Search for the biaxial strain in the (001) plane that brings the volume per atom of MoSiGe (P4/mmm) to 14.40 Å³, within 0.03 Å³. The values are calculated with MACE-MPA-0 in MACE. The set of possible settings is fixed. It consists of -0.75, 0, +0.75 and +1.5 %.

The search begins at +0.75 %, with a result of 14.74 Å³. Because stretching a crystal usually gives it more volume and the current value is too high, the next setting to try is -0.75 %. This yields 14.38 Å³.

That meets the tolerance, and the search stops after two runs. By interpolation, the value would be exactly 14.40 Å³ at about -0.667 %.